At what share of Si replaced by Pb does the lattice parameter a of SiGe (zinc blende) reach 6.0033 Å, within 0.0400 Å? Calculations with PBE in GPAW are used to answer this. The available settings are limited to 0, 25, 50, 75 and 100 %.

We start at 0 %, which gives 5.6125 Å. With the extreme setting already giving too low a value, only settings in one direction are left to test. Next is 50 %, with a result of 6.0033 Å. This run is within the tolerance, and the search concludes after two runs.